At which biaxial strain in the (001) plane does the strain normal to the plane of Si3Ge2Sn (Imm2) reach 0.487 %, within 0.100 %? Calculations with GFN1-xTB in tblite 0.8.0 are used to find out. No setting other than -1, -0.5, +0.5 and +1 % is available for a run.

At +0.5 %, the starting point, the result is -0.551 %. It is established that a crystal that is stretched in a plane usually gets thinner across it. With the value so far too low, the search continues at -1 %. The result is 1.099 %.

A straight line through the last two runs reaches the target at about -0.44 %. The nearest available setting is -0.5 %, which gives 0.546 %. The search ends here, after three runs. The result is within the tolerance.